**Finding a crystal with a given minimum direct gap among crystals that contain tantalum**

This record follows a search through 15 crystals that contain tantalum for a minimum direct gap of 1.78 eV, within 0.10 eV. Each candidate is calculated in turn with LDA, using Quantum ESPRESSO. We already have the volume per atom of every candidate from earlier calculations. These values are:

| candidate | structure | volume per atom (Å³) |
|---|---|---|
| YTaSe4 | P2/c | 23.5 |
| YTaO4 | P-4m2 | 10.9 |
| K2TaNbO6 | Fm-3m | 12.4 |
| TaPb2BiO6 | Fm-3m | 14.9 |
| YScTa2O8 | P2 | 11.5 |
| ScTaO4 | P2/c | 11.3 |
| Ba2TaAlO6 | Fm-3m | 12.3 |
| TaAlO4 | Cmmm | 10.1 |
| LaTaO4 | Cmc2_1 | 13.1 |
| Ba2ScTaO6 | P4/mmm | 13.5 |
| LiTaO3 | R3c | 10.2 |
| Li2TaNbO6 | R-3 | 10.2 |
| TaNbIn2O8 | I-4m2 | 11.9 |
| Na3TaSb2O9 | P-3m1 | 11.8 |
| TaInO4 | P-4m2 | 10.8 |

We rely on a trend seen in earlier results for crystals that contain tantalum. Those with a larger volume per atom mostly have a smaller minimum direct gap. Starting with Ba2ScTaO6, we obtain 1.10 eV. Too low. Moving to a smaller volume per atom, the search takes Na3TaSb2O9, at 11.8 Å³, which returns 2.23 eV. A linear estimate from the last two results points to a volume per atom of about 12.5 Å³. The closest candidate left is K2TaNbO6, at 12.4 Å³. It gives 1.80 eV. This is the crystal we were looking for, and the search ends here.